The search covers 13 crystals that contain zinc, with a target effective electron mass of 0.25 mₑ and a tolerance of 0.01 mₑ. The effective electron mass of one candidate at a time is calculated with PBEsol+U in VASP 6.6.1. The calculations used structures previously relaxed with PBEsol. Values of band gap for all candidates are available from previous calculations:

| candidate | structure | band gap (eV) |
|---|---|---|
| Mg3Zn2CdO6 | Cm | 1.662 |
| Zn2AlIn3O8 | R-3m | 1.718 |
| Zn4Te2SeS | Amm2 | 0.848 |
| MgZnCd2Te4 | I-4 | 1.258 |
| MnZnS2 | Cm | 2.235 |
| MgZnHgTe3 | Imm2 | 0.735 |
| Zn5Te4Se | I-4 | 1.403 |
| MgZnAl4Se8 | F-43m | 1.668 |
| MgZn2CdS4 | P3m1 | 1.764 |
| Mg3Zn2CdSe3S3 | P31m | 1.923 |
| MgZn2CdSn2O8 | C2/m | 0.550 |
| ZnCd3SeS3 | R3m | 1.114 |
| Zn2AlGa3O8 | R-3m | 3.000 |

Earlier results for crystals that contain zinc show that a larger band gap mostly comes with a larger effective electron mass. This trend guides the choice of candidates. The search starts with Zn2AlGa3O8, which gives 0.27 mₑ. With the result too high, the search turns to a smaller band gap. MnZnS2, with 2.235 eV, gives 0.25 mₑ. This matches the target within the tolerance, so this crystal is the one sought.